We want a crystal with a band gap of 1.3 eV, within 0.2 eV, from a list of 13 crystals of space group P-3m1 that contain chlorine. Method: PBEsol, program: VASP 6.6.1, one candidate per run.

Each candidate's volume per atom is known from previous calculations and listed below.

```json
[
  {"candidate": "Cs2ScAuCl6", "volume per atom (Å³)": 28.483},
  {"candidate": "Li5AgCl6", "volume per atom (Å³)": 16.949},
  {"candidate": "Li2CuCl3", "volume per atom (Å³)": 16.098},
  {"candidate": "Cs3As2Cl9", "volume per atom (Å³)": 29.621},
  {"candidate": "NaAgCl2", "volume per atom (Å³)": 20.994},
  {"candidate": "Cs2AlCuCl6", "volume per atom (Å³)": 26.136},
  {"candidate": "K2AuCl3", "volume per atom (Å³)": 26.098},
  {"candidate": "Rb2ZnCuCl6", "volume per atom (Å³)": 24.473},
  {"candidate": "Cs2ScAgCl6", "volume per atom (Å³)": 28.646},
  {"candidate": "CsRbCl2", "volume per atom (Å³)": 37.861},
  {"candidate": "Cs2NaCl3", "volume per atom (Å³)": 33.851},
  {"candidate": "Ag2AuCl3", "volume per atom (Å³)": 20.173},
  {"candidate": "CuAu2Cl3", "volume per atom (Å³)": 18.007}
]
```

For crystals of space group P-3m1 that contain chlorine, past results show volume per atom and band gap mostly rising together: a larger volume per atom, a larger band gap. That steers the search.

Cs3As2Cl9 goes first and gives 2.4 eV. Since the value exceeds the target, the next candidate is Rb2ZnCuCl6, whose volume per atom is smaller at 24.473 Å³. Its result is 0.0 eV. The linear estimate points to a volume per atom of about 27.261 Å³. Closest among the rest is Cs2AlCuCl6, with 26.136 Å³. Result: 2.2 eV. Drawing a straight line through the two latest points suggests a volume per atom near 25.456 Å³. So next is K2AuCl3 (26.098 Å³): 1.3 eV. This one fits 1.3 eV within the tolerance, so the search ends here after four runs.